# Search over share of As replaced by P for a target volume per atom of Al2SbAs (R3m)

It is to be determined at which share of As replaced by P the volume per atom of Al2SbAs (R3m) is 24.798 Å³, with a tolerance of 0.090 Å³. PBEsol calculations in VASP are used for this. Calculations can be carried out only at the following settings: 0, 33.3, 66.7 and 100 %.

A first run was made at 66.7 %, giving 25.082 Å³. As the value is too high and the direction could not yet be judged, a second run was carried out at 33.3 %. A value of 25.554 Å³ was obtained. A linear estimate from the last two runs places the target near 87 %. The closest available setting is 100 %, where 24.623 Å³ was obtained. The target of 24.798 Å³ lies between the results for 66.7 % and 100 %, which are neighbouring settings, but neither result is within the tolerance. The closest result, 24.623 Å³, is obtained with 100 %. A straight line between the two results reaches the target at about 87 %.

All completed runs are given in the following table, listed in the order in which they were made.

```
share replaced (%)  volume per atom (Å³)
66.7                              25.082
33.3                              25.554
100                               24.623
```